# Search of elemental crystals for a wanted product of resistivity and mean free path

The question is which of 14 elemental crystals has a product of resistivity and mean free path of 20.02 ×10⁻¹⁶ Ω m², within 0.60 ×10⁻¹⁶ Ω m². The product of resistivity and mean free path is calculated with optB86b-vdW in VASP 6.6.1, one candidate at a time.

Here is the volume per atom for each candidate, taken from earlier calculations:

<table>
<tr><th>candidate</th><th>structure</th><th>volume per atom (Å³)</th></tr>
<tr><td>Os</td><td>hcp</td><td>14.2</td></tr>
<tr><td>Mo</td><td>bcc</td><td>15.6</td></tr>
<tr><td>Pb</td><td>bcc</td><td>30.8</td></tr>
<tr><td>Sn</td><td>I4_1/amd</td><td>27.7</td></tr>
<tr><td>Cu</td><td>fcc</td><td>11.7</td></tr>
<tr><td>Ag</td><td>fcc</td><td>17.1</td></tr>
<tr><td>Hf</td><td>hcp</td><td>21.9</td></tr>
<tr><td>Hf</td><td>fcc</td><td>21.9</td></tr>
<tr><td>Ti</td><td>fcc</td><td>16.9</td></tr>
<tr><td>Zr</td><td>fcc</td><td>22.6</td></tr>
<tr><td>Ba</td><td>bcc</td><td>58.4</td></tr>
<tr><td>Ba</td><td>fcc</td><td>58.6</td></tr>
<tr><td>Li</td><td>fcc</td><td>20.6</td></tr>
<tr><td>Hf</td><td>bcc</td><td>21.6</td></tr>
</table>

The choice is guided by a trend seen in earlier results for elemental crystals: a larger volume per atom mostly goes with a larger product of resistivity and mean free path.

1. Starting with Hf (fcc), the result is 5.99 ×10⁻¹⁶ Ω m².
2. With the last result too low, Ba (fcc) follows (volume per atom 58.6 Å³, which is larger), and it gives 20.21 ×10⁻¹⁶ Ω m².

Close enough: this is the crystal that was wanted.